To identify which of 11 crystals of space group Pmn2_1 reaches a band gap of 3.8 eV, within 0.2 eV, the candidates are calculated in turn with HSE06 in VASP. Prior to these calculations, the structures had been relaxed with PBEsol.

The mean atomic mass of each candidate is already known and is listed below.

```
candidate	mean atomic mass (u)
InHO2	36.96
TaNbO5	50.55
Li3VO4	16.97
CuBiPCl	84.74
LaLu2YO6	67.38
AlHO2	15.00
Au3PS4	93.77
In2SeS	85.17
FeSeS	55.63
ScNbO4	33.64
GaHO2	25.68
```

Earlier results for crystals of space group Pmn2_1 show that a higher mean atomic mass mostly goes with a smaller band gap. This is used to guide the choice.

TaNbO5 is calculated first and yields 3.5 eV.

Too low a value is obtained, so the search moves to a lower mean atomic mass. For InHO2, with 36.96 u, the result is 3.7 eV.

The crystal sought is thus found after two runs.